**The maximum zone-centre phonon frequency without LO shift of GaIn2N3 (P-3m1) as a function of biaxial strain in the (10-10) plane: locating a target value**

At what biaxial strain in the (10-10) plane does the maximum zone-centre phonon frequency without LO shift of GaIn2N3 (P-3m1) reach 563 cm⁻¹, to within 1 cm⁻¹? We answer this with LDA calculations in VASP 6.6.1. Calculations are available only at 0, +0.75, +1.5 and +2.25 %, so the answer has to be one of these settings.

A first calculation at 0 % yields 574 cm⁻¹. The first run used a setting at the end of the available range, and its result was too high. Only settings on one side therefore remain, and the next to try is +1.5 %, which gives 561 cm⁻¹. The target is bracketed by 0 % and +1.5 %, so we run at +0.75 % next and find 567 cm⁻¹. Neither +0.75 % nor +1.5 % gives a result within the tolerance, although 563 cm⁻¹ lies between their results and the two are adjacent settings. The best we can report is +1.5 %, with 561 cm⁻¹. A linear estimate places the target near +1.25 %.